### Search over share of S replaced by Se for a target lattice parameter b of Zn7HgS8 (Pm)

Calculations with Stillinger-Weber in LAMMPS are used to find the share of S replaced by Se at which the lattice parameter b of Zn7HgS8 (Pm) comes to 4.0259 Å, within 0.0050 Å. Runs are possible at 0, 12.5, 50, 87.5 and 100 % and at no other settings.

A first run was made at 12.5 %, giving 3.8950 Å. As the value is too low and the direction could not yet be judged, a second run was carried out at 50 %. A value of 3.9581 Å was obtained. According to a straight line through the last two points, the target lies at about 90 %. A run at the nearest setting, 87.5 %, yielded 4.0163 Å. The next run was made further along, at 100 %, because the last step had not gone far enough. It gave 4.0430 Å. With 87.5 %, the closest result of 4.0163 Å is obtained, but it is not within the tolerance. The target of 4.0259 Å is enclosed by the results for the neighbouring settings 87.5 % and 100 %. If a straight line is drawn between these two results, the target is reached at about 92 %.

All runs described above are listed below in the order in which they were carried out.

```
share replaced (%)   b (Å)
12.5                3.8950
50                  3.9581
87.5                4.0163
100                 4.0430
```